This memo sets out a search among 12 crystals of three elements for an elastic constant C44 of 24.20 GPa within 2.00 GPa, calculating one candidate at a time with PBE in GPAW.

Values of volume per atom from earlier calculations are available for all candidates and are given here.

```
candidate                  volume per atom (Å³)
LiMg2Ga (Heusler)                         18.71
ZnCdTe2 (I-42d)                           32.40
Al3AsP2 (I-4m2)                           21.77
NaSnP (P6_3mc)                            26.10
MgCdTe2 (P3m1)                            35.13
Al2SbP (P3m1)                             25.18
NiPdBi2 (P-3m1)                           21.51
La2Se2S (P-6m2)                           35.13
CdPb2S3 (P-3m1)                           24.73
ZnCd2Se3 (P3m1)                           27.50
SrGeO3 (cubic perovskite)                 11.50
NaNbS2 (P6_3/mmc)                         18.03
```

In crystals of three elements, earlier calculations show the elastic constant C44 tending to be lower when the volume per atom is larger. Candidates are chosen with this in mind. First candidate: SrGeO3, giving an elastic constant C44 of 137.23 GPa. Being too high, this points towards a larger volume per atom. The candidate MgCdTe2, with a volume per atom of 35.13 Å³, gives 10.86 GPa. From the last two results, a linear estimate puts the target at a volume per atom of roughly 32.64 Å³. Among those left, ZnCdTe2 is nearest with 32.40 Å³. It yielded 23.89 GPa. This crystal meets the requirement, and no further candidates need checking.